## Picking one of the crystals that contain indium by its band gap

We have 12 crystals that contain indium. We want one with a band gap of 1.52 eV, give or take 0.06 eV. Each candidate is calculated separately with revPBE in SIESTA. The crystal structures were relaxed before these calculations. This was done with another method, PBE.

The mean atomic mass does not need to be calculated. The table below gives it for every candidate.

```
candidate   structure  mean atomic mass (u)
LaSc2In2N5        R3m                  52.8
GaIn6Sb7          R3m                 115.1
Sc2GaIn2N5        R3m                  45.9
Ga3In2AsP4       Imm2                  63.8
Al4InSb5          R3m                  83.2
InAlSb2           R3m                  96.3
YSc2In2N5         R3m                  47.8
In6Sb3As2P         Cm                 102.9
Al3InSb4           Pm                  85.4
AlGaIn2Sb4        R3m                 101.7
AlGa6InN8       P-42m                  42.0
Sc2GaIn3N6       P4mm                  49.0
```

For crystals that contain indium, a higher mean atomic mass mostly goes with a smaller band gap. Earlier results show this. It helps us pick the next candidate.

We start with Sc2GaIn3N6. The calculation gives 0.15 eV.

This falls short of the target. Next we look for a lower mean atomic mass. We take AlGa6InN8, whose mean atomic mass is 42.0 u. It yields 1.55 eV.

The result for AlGa6InN8 is 1.55 eV. That lies within the tolerance. The search ends here.